Which share of Ge replaced by Ti gives GeO2 (Pbcn) a density of 6.19 g/cm³, within 0.10 g/cm³? Runs with rigid-ion Morse in LAMMPS settle the question. Calculations are available only at the following settings: 0, 25, 50, 75 and 100 %.

The first run, at 25 %, gives 5.67 g/cm³. The result lies below the target, and one run cannot show which way to move. The run at 75 % gives 4.70 g/cm³. Since the last step went in the wrong direction, the search turns to 0 %, which gives 6.19 g/cm³. The target of 6.19 g/cm³ is thus met within the tolerance, and the search stops here.